**Finding the thickness of a film with (10-10) faces that gives Ni (hcp) the wanted mean nearest-neighbour distance**

We seek the thickness of a film with (10-10) faces at which Ni (hcp) attains a mean nearest-neighbour distance of 2.443 Å to within 0.001 Å, determining it through EAM calculations in LAMMPS 22 Jul 2025. Because runs can be performed only at 4.2, 6.4, 8.5 and 10.6 Å, the discussion that follows is confined to these settings.

The opening run is made at 6.4 Å and returns 2.454 Å. Being too high, the value calls for a second run to find the direction, and at 4.2 Å this yields 2.443 Å. This lies within the tolerance, and the search ended there.